## Locating a specified Young's modulus among crystals that contain zirconium

Among 14 crystals that contain zirconium, the search looks for one with a Young's modulus of 212.10 GPa, within 10.00 GPa. Each candidate is calculated separately with PET-OMAD-S in UPET.

Values of the volume per atom, known from earlier calculations, are available for every candidate:

| candidate | volume per atom (Å³) |
|---|---|
| ZrNi (Cmcm) | 16.143 |
| ZrTiSi (Cmcm) | 17.367 |
| ZrPd2 (I4/mmm) | 16.745 |
| ZrFe2Si2 (I4/mmm) | 13.433 |
| ZrWO4F2 (Pmmm) | 15.782 |
| ZrSnS4 (Imma) | 22.930 |
| ZrHfSi4 (P-1) | 16.103 |
| ZrSiSe (P4/nmm) | 17.954 |
| Zr2Nb3C2N3 (Cm) | 11.295 |
| Zr3Ti2VC6 (C2/m) | 11.062 |
| ZrHfCN (P4/mmm) | 12.010 |
| Zr6PC2N (R3) | 15.934 |
| ZrTaV4 (I2_12_12_1) | 15.252 |
| ZrTiO4 (I4_1/amd) | 12.165 |

Earlier results for crystals that contain zirconium show that those with a larger volume per atom mostly have a lower Young's modulus. The search uses this to choose the next candidate. The search starts with Zr3Ti2VC6, which gives 400.96 GPa. The result lies above the target. Next is ZrPd2, whose volume per atom of 16.745 Å³ is larger, and the calculation gives 114.86 GPa. Linear estimate from the last two results: a volume per atom of about 14.813 Å³. Nearest candidate left: ZrTaV4, with 15.252 Å³, giving 65.55 GPa. The result for ZrTaV4 moved away from the target, against the rule of thumb, so volume per atom is not all that counts. The search continues. To raise the result, the search moves to a smaller volume per atom, choosing Zr2Nb3C2N3 (11.295 Å³). Its result is 360.29 GPa. The linear estimate from the last two results is a volume per atom of about 13.285 Å³. The closest remaining candidate is ZrFe2Si2, with 13.433 Å³. It gives 216.39 GPa. With this value inside the tolerance, the crystal is the one sought, and the workflow finishes after five runs.